Goal: find the thickness of a film with (001) faces that gives CaO (rock salt) an electron affinity of 1.16 eV, to within 0.01 eV. Method: PBEsol in Quantum ESPRESSO 7.5. The available settings are 7.2, 9.6, 11.9 and 14.3 Å. No other values can be run.

At 14.3 Å, the first run gives 1.05 eV. As the first run was made at an end of the range and fell short, there is just one direction left to explore. Trying 9.6 Å gives 1.09 eV. The direction is right, so we keep going. At 7.2 Å, the result is 1.16 eV. That is close enough to 1.16 eV. We stop here.